We search 12 crystals that contain gallium for one with a mean nearest-neighbour distance of 2.4721 Å (to within 0.0400 Å), calculating candidates one by one with PBEsol in VASP.

The candidates and their known mean atomic mass are as follows.

| candidate | structure | mean atomic mass (u) |
|---|---|---|
| Ga2InN3 | I4/mmm | 49.38 |
| GaAu3 | Cu3Au type | 165.16 |
| AlGa3In2Sb6 | Pmm2 | 99.70 |
| ScAlGaIn3N6 | Cm | 47.51 |
| Al2GaInSb2As2 | Pm | 78.98 |
| AlGa5N6 | P31m | 38.30 |
| GaAgSe2 | Cm | 83.88 |
| Al3Ga5N8 | P1 | 33.85 |
| Ga2In4As5N | C2 | 82.28 |
| Ga6Sb2As3P | P1 | 76.47 |
| Ga3In3Sb4As2 | Cm | 99.21 |
| ScZrGaAu | F-43m | 100.72 |

In earlier results for crystals that contain gallium, candidates with a higher mean atomic mass were mostly those with a larger mean nearest-neighbour distance. This informs which one we try next.

Ga2InN3 comes first, and its mean nearest-neighbour distance is 2.0804 Å.

The value is too low, and GaAgSe2, having a higher mean atomic mass of 83.88 u, is therefore examined. It gives 2.4385 Å.

This crystal is the one we were looking for, and the search ends here after two runs.